## Which strain along [0001] under uniaxial stress gives GaIn3P4 (R3m) the volume per atom we want?

Calculations with PBEsol, run in VASP 6.6.1, are used here to find the strain along [0001] under uniaxial stress that brings the volume per atom of GaIn3P4 (R3m) to 24.451 Å³ within 0.030 Å³. The calculations can only be run at a fixed set of settings: -1.5, 0, +1.5 and +3 %.

At 0 %, the starting point, the result is 24.062 Å³. The result so far is too low, and physics points the way: stretching a crystal usually gives it more volume. Moving accordingly to +1.5 % gives 24.264 Å³. By a linear estimate from the last two runs, the target lies near +2.9 %. The run at +3 %, the nearest setting available, gives 24.462 Å³. That meets the target within the tolerance, so no further runs are needed.